For ScInO3 (P6_3/mmc), the task is to tune the biaxial strain in the (0001) plane until the density is 5.386 g/cm³, within 0.008 g/cm³. Each setting is calculated with PBEsol in Quantum ESPRESSO. The calculations can be done at -0.75, 0, +0.75 and +1.5 % and at no other settings.

Our first calculation was done at 0 %. It gives 5.440 g/cm³. Our current value was too high. Physics helps here: stretching a crystal usually lowers its density. That fixes the side of the next setting, +0.75 %, and the run there gave 5.389 g/cm³. That result falls inside the tolerance, and the search ends after two runs.